# Finding the crystal among crystals that contain tellurium with the wanted Young's modulus

This search goes through 10 crystals that contain tellurium looking for a Young's modulus of 40.08 GPa, within 2.00 GPa. We run Stillinger-Weber in LAMMPS on one candidate at a time.

For each candidate, the volume per atom is known from calculations done before. The values are:

```
candidate	structure	volume per atom (Å³)
Cd3HgTe3S	P3m1	31.440
Cd4TeS3	P-43m	26.962
Zn5CdTe3Se3	P31m	26.376
Zn5Te2SeS2	C222_1	23.962
ZnCd6Hg3Te8Se2	C2	31.990
ZnHg2Te3	Imm2	31.814
Cd4TeSe2S	P1	28.416
Hg8Te7Se	Pmm2	32.965
Hg6TeSe2S3	Cm	27.384
Zn2Cd2TeSeS2	Amm2	25.112
```

In earlier results for crystals that contain tellurium, those with a larger volume per atom have tended to show a lower Young's modulus, and we use that to choose the next candidate.

Our first calculation, for Cd4TeSe2S, gives 74.20 GPa. Too high. Going to a larger volume per atom, we tried Hg8Te7Se (32.965 Å³) and got 39.88 GPa. That matches the target of 40.08 GPa, so this crystal is our answer and the search is done.